We want to find, among 10 films that contain aluminium, one with an ionisation energy of 5.90 eV, give or take 0.03 eV. I calculate the ionisation energy with LAK in VASP 6.6.1 for one candidate after the other. The relaxation of the structures was done separately, with PBE, before these calculations.

Earlier calculations give the band gap for every candidate, as follows:

\begin{tabular}{lrrr}
\hline
candidate & crystal structure & film & band gap (eV) \\
\hline
Al3As2P(010) & Imm2 & 18.0 Å & 1.6 \\
GaAlP2(11-20) & P3m1 & 5.8 Å & 1.7 \\
AlGa2As3(100) & I-4m2 & 10.2 Å & 1.4 \\
AlGaInP3(11-20) & P3m1 & 8.0 Å & 2.0 \\
Al2GaSb3(11-20) & P3m1 & 8.8 Å & 1.1 \\
AlGaIn2As4(010) & Cm & 4.2 Å & 2.1 \\
Al2InP3(010) & – & 12 Å, P at the surface & 1.7 \\
AlPO4(001) & P2\_1 & 13.5 Å & 5.0 \\
AlAs(110) & zinc blende & 12.2 Å & 1.6 \\
AlB2N3(100) & Imm2 & 8.2 Å & 3.0 \\
\hline
\end{tabular}

In earlier results for films that contain aluminium, the ones with a larger band gap were mostly also the ones with a higher ionisation energy, and that guided the order of the search.

Starting with AlPO4(001), the result was 8.27 eV.

Since the result is above the target, I moved to a smaller band gap and took AlGaInP3(11-20) (2.0 eV), which gave 5.86 eV.

The linear estimate from the last two results is a band gap of about 2.0 eV. The remaining candidate nearest to that is AlGaIn2As4(010), at 2.1 eV, and it gave 5.50 eV.

The result for AlGaIn2As4(010) did not follow the rule of thumb and moved away from the target. The band gap is clearly not the only thing that matters, so I kept going. Since the result is below the target, I moved to a larger band gap and took AlB2N3(100) (3.0 eV), which gave 5.91 eV.

That matches the target of 5.90 eV within the tolerance, so this is the crystal I was looking for. It took four runs to find it.